This search targets a density of 8.419 g/cm³, within 0.200 g/cm³, among 8 crystals of space group P6/mmm that contain molybdenum. Each candidate is calculated separately with PBE in VASP.

Known values of mean atomic mass for the candidates are as follows.

```
candidate  mean atomic mass (u)
GaMo                      82.84
IrMo2                    128.04
MoSi5                     39.40
Mo3Si4                    57.17
Mo2Te                    106.50
Co2Mo                     71.27
NiMoSi3                   47.78
Mo3H                      72.21
```

The choice of the next candidate follows a trend seen in earlier results for crystals of space group P6/mmm that contain molybdenum: a higher mean atomic mass mostly accompanies a higher density. For MoSi5, the first candidate, the density comes out as 2.800 g/cm³. The value is too low. Next comes GaMo, with a higher mean atomic mass of 82.84 u, giving 7.820 g/cm³. To raise the result, the search moves to a higher mean atomic mass with Mo2Te (106.50 u), which gives 8.642 g/cm³. Within the candidate set, the search yields no hit. The expected mean atomic mass of the wanted crystal, inferred from the results and the guiding rule, lies between 82.84 u and 106.50 u. No untried candidate falls in this range. The closest computed value is 8.642 g/cm³, for Mo2Te.